Which of 10 films that contain zinc has an electron affinity of 3.928 eV, within 0.030 eV? The electron affinity is calculated with LDA in VASP for one candidate at a time.

Earlier calculations give the following values of band gap for the candidates.

| candidate | crystal structure | film | band gap (eV) |
|---|---|---|---|
| ZnCd2Hg3Te6(010) | Cm | 13.5 Å | 0.8 |
| MgZn2S3(010) | Cm | 17.2 Å | 2.5 |
| Zn3SeS2(100) | Imm2 | 5.7 Å | 2.0 |
| Mg2ZnO3(100) | P2_1/m | 5.1 Å | 1.0 |
| ZnSnSb2(110) | I-42d | 4.4 Å | 0.4 |
| Zn2GeS4(101) | I-42m | 9.3 Å | 2.5 |
| Li3Zn2SbO6(010) | C2/m | 4.5 Å | 2.3 |
| ZnS(11-20) | R3m | 7.5 Å | 2.6 |
| Zn3Hg2Te4Se(010) | Imm2 | 6.5 Å | 0.7 |
| Zn5TeSe4(11-20) | R3m | 8.0 Å | 1.8 |

Among films that contain zinc, a larger band gap mostly goes with a smaller electron affinity, according to earlier results. The search uses this.

Starting with MgZn2S3(010), the calculation gives 3.657 eV. That is too low. Next comes a crystal with a smaller band gap: Li3Zn2SbO6(010), at 2.3 eV. It gives 3.537 eV. The result for Li3Zn2SbO6(010) moved away from the target, against the rule of thumb. Band gap is not all that counts. The search continues. Since the result is too low, we pick a crystal with a smaller band gap, namely Zn5TeSe4(11-20) (1.8 eV), and get 3.914 eV. This is the crystal that was sought. The search ends.